For LaScO3 (P3m1), the pressure was sought at which the volume per atom equalled 13.71 Å³ to within 0.02 Å³. The volume per atom was calculated with SCAN using GPAW. No settings other than 0, 1.5, 3 and 4.5 GPa could be used for the runs.

The search began at 0 GPa, where the result was 13.87 Å³. The current value was too high, and because pressure lowers the volume per atom, the search turned to the side this implied. At 3 GPa the result was 13.53 Å³. A linear estimate put the target at approximately 1.4 GPa. The closest setting that could be used was 1.5 GPa, where the result was 13.71 Å³. This value satisfied the tolerance set for the target, and the search finished after three runs in total.

The runs were made in the order shown in the table below.

```
pressure (GPa)  volume per atom (Å³)
0                              13.87
3                              13.53
1.5                            13.71
```